At which strain along [001] under uniaxial stress does the volume per atom of Ir5Sn7 (I4mm) reach 20.443 Å³, to within 0.020 Å³? Calculations with MACE-MPA-0 in MACE 0.3.16 are used to find out. Only the settings -1.5, 0, +1.5 and +3 % are available for calculation.

The first run, at 0 %, gives 20.304 Å³. As things stand the result is too low. We know that stretching a crystal usually gives it more volume, and this points towards +3 %. That setting gives 20.571 Å³.

A straight line through the last two runs reaches the target at about +1.6 %. The nearest available setting is +1.5 %, which gives 20.434 Å³. Since this is close enough to 20.443 Å³, the search ends at this point.

Below, the runs just described are listed in the order in which they took place.

| strain (%) | volume per atom (Å³) |
|---|---|
| 0 | 20.304 |
| 3 | 20.571 |
| 1.5 | 20.434 |